We searched for the biaxial strain in the (11-20) plane at which the strain normal to the plane of IrRu3 (P-3m1) equals 1.48 % to within 0.10 %. All runs used PBEsol as implemented in VASP 6.6.1. The accessible settings are restricted to -2, -1, +1 and +2 %.

The starting point was +1 %, which gave -0.58 %. So far the result is too low. It is known that a crystal that is stretched in a plane usually gets thinner across it. The search therefore moves to -1 %. There the value is 0.65 %.

From the last two runs, a linear estimate puts the target at about -2.3 %. The run at the nearest setting, -2 %, yielded 1.41 %. This lies within the tolerance of the target value. No further runs are needed.